I search 8 films with (10-10) faces for a surface energy of 0.6 J/m² ± 0.1 J/m², calculating one candidate after another with PBEsol in VASP.

For each candidate, the mean nearest-neighbour distance is already known from earlier calculations:

| candidate | crystal structure | film | mean nearest-neighbour distance (Å) |
|---|---|---|---|
| Cs2ScCoBr6(10-10) | P-3m1 | 19.7 Å | 2.813 |
| AuSn(10-10) | NiAs type | 3.8 Å | 2.744 |
| MgO(10-10) | wurtzite | 14.3 Å | 1.942 |
| Hf3CN2(10-10) | P6_322 | 4.7 Å | 2.111 |
| Pt2Si(10-10) | P-62m | 16.9 Å | 2.413 |
| HfTa2C3(10-10) | P-3m1 | 5.5 Å | 2.037 |
| CoNi(10-10) | R-3m | 5.6 Å | 2.383 |
| InP(10-10) | wurtzite | 7.2 Å | 2.493 |

Within films with (10-10) faces, earlier results link a larger mean nearest-neighbour distance to a lower surface energy in most cases. I let this steer the search. I start with MgO(10-10), which gives 1.4 J/m². The result is above the target. Next is Hf3CN2(10-10), whose mean nearest-neighbour distance is larger at 2.111 Å. It gives 3.3 J/m². Against the rule of thumb, Hf3CN2(10-10) moved the value away from the target. The mean nearest-neighbour distance does not decide everything. A value that is too high calls for a larger mean nearest-neighbour distance, so AuSn(10-10), whose mean nearest-neighbour distance is 2.744 Å, is calculated next, giving 0.6 J/m². It matches the target of 0.6 J/m², and I stop after three runs.